Using GPAW 26.7.0 with GLLB-SC, the search determines the strain along [010] under uniaxial stress at which the band gap of Si2N2O (Cmc2_1) equals 7.851 eV, within a tolerance of 0.005 eV. The geometries entering the workflow had already been relaxed using PBE, not the method of the property calculations. The available settings are 0, +1, +2 and +3 %, and runs at any other setting are not possible.

The search begins at 0 %, where the calculation gives 7.881 eV. With the starting setting at the edge of what is available and its result above the target, the search can only proceed in one direction. It moves to +2 %, where the calculation returns 7.828 eV. A linear estimate based on the last two runs gives about +1.1 %, and the run at the nearest available setting, +1 %, results in 7.854 eV. With this, the target of 7.851 eV is met within the tolerance, and no further runs are needed.

Taken together, the runs described in this section are summarised below in the order in which they were made.

| strain (%) | band gap (eV) |
|---|---|
| 0 | 7.881 |
| 2 | 7.828 |
| 1 | 7.854 |